## Searching crystals with the rock-salt structure that contain antimony for a chosen volume per atom

We search among 13 crystals with the rock-salt structure that contain antimony for one with a volume per atom of 28.3 Å³. A difference of 0.3 Å³ is allowed. Each candidate is calculated in turn with r2SCAN in VASP.

We start from the mean atomic mass, which is known for all candidates:

| candidate | mean atomic mass (u) |
|---|---|
| ErSb | 144.5 |
| ScSb | 83.4 |
| BiSb | 165.4 |
| TiSb | 84.8 |
| GeSb | 97.2 |
| SnSb | 120.2 |
| YSb | 105.3 |
| InSb | 118.3 |
| AlSb | 74.4 |
| NiSb | 90.2 |
| HoSb | 143.3 |
| CdSb | 117.1 |
| GaSb | 95.7 |

The mean atomic mass helps us here. In earlier results for crystals with the rock-salt structure that contain antimony, crystals with a higher mean atomic mass mostly also had a larger volume per atom. The search begins with SnSb, which gives 28.8 Å³. Too high. We need a lower mean atomic mass, so we take CdSb (117.1 u). It gives 26.7 Å³. The result is too low. A crystal with a higher mean atomic mass should help. We choose InSb, at 118.3 u, and get 28.2 Å³. So this is the crystal we were looking for.